We look for the strain along [11-20] under uniaxial stress that gives Ca2IN (R-3m) a mean nearest-neighbour distance of 2.655 Å, to within 0.002 Å. Each run is a PBEsol calculation in Quantum ESPRESSO. Each run must use one of the listed settings. These are -3, -2, -1 and 0 %.

At 0 %, the first run gives 2.666 Å. Here the result is too high. It is known that stretching a crystal usually moves its atoms apart. Following this, we try −2 %. It yields 2.644 Å. The linear estimate from the last two runs is −1.0 %. Nearest to that is −1 %, which gives 2.655 Å. This is within the tolerance. The search ends.